Which pressure gives ZnSiN2 (Pna2_1) a lattice parameter a of 5.241 Å, to a tolerance of 0.007 Å? Runs with r2SCAN in VASP 6.6.1 settle the question. Results can be obtained at 0, 5, 10, 15 and 20 GPa and at no other setting.

A first run at 5 GPa gives 5.198 Å. The value so far is too low. Since pressure usually shortens the lattice parameters, the next setting is 0 GPa, which gives 5.237 Å. That result lies within the tolerance, and the search is complete.